Among 11 crystals that contain magnesium, one with a minimum direct gap of 3.1 eV, within 0.1 eV, was sought. Each candidate was calculated in turn with PBEsol+U in VASP. Relaxed structures were taken from prior PBE calculations.

The mean atomic mass of every candidate was already known and is listed below.

```
candidate	structure	mean atomic mass (u)
MgZn2Cd3O6	Cm	49.02
MgZnF4	P-42_1m	27.61
MgZnCd2O4	P3m1	47.31
Mg2HfSnO6	R3	44.18
Mg2HfTiO6	P4/mmm	37.10
MgZn3O4	R-3m	35.56
MgZnO2	P4/mmm	30.42
Mg3Zn2O5	R-3m	28.37
MgZn3S4	R-3m	43.59
MgZn3O4	I-42m	35.56
Mg2Zn3Te3Se2	R3m	78.55
```

The choice of the next candidate was guided by earlier results for crystals that contain magnesium: in these, a higher mean atomic mass was mostly found together with a smaller minimum direct gap. The first candidate was MgZnO2, with a minimum direct gap of 2.7 eV. To raise the value, a lower mean atomic mass was needed. MgZnF4, with a mean atomic mass of 27.61 u, came next and gave 5.2 eV. To bring the value down, a higher mean atomic mass was needed. Mg3Zn2O5, with a mean atomic mass of 28.37 u, came next and gave 3.0 eV. This crystal satisfied the target within the tolerance, and no further candidates were checked.